**Selecting from crystals that contain niobium by formation energy**

The task: find, among 11 crystals that contain niobium, a crystal whose formation energy equals -2.610 eV/atom to within 0.100 eV/atom. PBE calculations in the unnamed plane-wave code handle one candidate at a time. We start from the known mean atomic mass of all candidates:

```
candidate               mean atomic mass (u)
YNbBe2Si2 (P-3m1)                      42.67
NbGeO4 (Cmmm)                          38.26
Ba4ZrHfNb2O12 (P4/mmm)                 59.84
ScNb2AlPb4O12 (Amm2)                   63.93
NbCo3Ru3Mo (Pm)                        83.61
Hf3NbO8 (P4/mmm)                       63.03
ScTa2NbRe2 (Cm)                       145.36
Hf5Nb (Cm)                            164.23
ZrNbWN3 (I4mm)                         68.33
TaNb4P5 (R-3m)                         70.74
ScNbO4 (P2/c)                          33.64
```

To choose candidates, we use a trend from earlier results: among crystals that contain niobium, a higher mean atomic mass mostly comes with a higher formation energy. The first candidate is TaNb4P5, and its formation energy comes out as -0.603 eV/atom. Since the value is too high, we choose NbGeO4, with a lower mean atomic mass of 38.26 u, and obtain -2.062 eV/atom. Too high, so we turn to a lower mean atomic mass and pick ScNbO4 (33.64 u). The result is -3.076 eV/atom. To meet the target of -2.610 eV/atom, the wanted crystal should have a mean atomic mass between 33.64 u and 38.26 u, as the rule and the results so far indicate. No candidate that remains untried lies there. The search ends with ScNbO4 nearest, at -3.076 eV/atom.